A maximum atomic spin moment to order: choosing from films that contain nickel

The task: find among 15 films that contain nickel one whose maximum atomic spin moment is 2.941 μB, within 0.100 μB. I worked through the candidates one at a time with LDA in SIESTA. The structures themselves come from an earlier relaxation with PBE.

For each candidate, the density of states near the Fermi level is known from earlier calculations. Here are the values.

```
candidate       crystal structure                    film  DOS within 0.2 eV of the Fermi level (states/eV per atom)
MnNi2Sn(110)              Heusler                   4.3 Å                                                       0.79
NiPt(110)                  P4/mmm                  15.4 Å                                                       1.73
Ni2CuIr(110)                 Pmmm                   4.2 Å                                                       1.64
NiPt3(111)             Cu3Au type                   9.0 Å                                                       1.82
Fe2NiNO(110)                 I4mm                   5.9 Å                                                       0.99
Fe2Ni3(001)                  Immm                   6.3 Å                                                       1.20
CoNi2(11-20)                    –  8 Å, Co at the surface                                                       1.68
MnNiAs(110)          half-Heusler                   6.0 Å                                                       0.50
Ni2Au(100)                   C2/m                  13.1 Å                                                       1.64
NiPd5(10-10)                P-3m1                   9.6 Å                                                       2.03
Fe2CoNi(110)               P4/mmm                   8.2 Å                                                       0.88
HfCoNiSi2(100)              I-4m2                   5.6 Å                                                       0.97
Ni5Pt(110)                   Pmmm                   8.4 Å                                                       1.83
FeNi3(111)             Cu3Au type                   6.1 Å                                                       1.02
Ga2Fe3Ni3(111)                  –  8 Å, Ni at the surface                                                       0.86
```

In earlier results for films that contain nickel, a higher density of states near the Fermi level is mostly paired with a smaller maximum atomic spin moment. I used that pattern to decide which candidate to try. I started with MnNi2Sn(110), which gives 3.897 μB. That is too high, so next comes a crystal with a higher density of states near the Fermi level: Fe2Ni3(001), with 1.20 states/eV per atom. It gives 2.688 μB. Fitting a straight line to the last two results suggests a density of states near the Fermi level of about 1.11 states/eV per atom. The nearest remaining candidate, FeNi3(111) with 1.02 states/eV per atom, gives 3.014 μB. That meets the target of 2.941 μB, so this crystal is the one.